Tuning the band gap of Sc2TiPbO6 (R32) through the pressure

The task is to find the pressure at which Sc2TiPbO6 (R32) has a band gap of 1.45 eV, within 0.01 eV. Calculations with PBE, run in VASP, provide the answer. The available runs cover 0, 3, 6 and 9 GPa and nothing in between.

We start at 0 GPa and obtain 1.57 eV. An extreme setting was tried first, and the result was too high. The settings on the far side of it do not exist, so the search turns to 6 GPa. This run gives 1.45 eV. The value meets the target of 1.45 eV within the tolerance. The search is complete after two runs.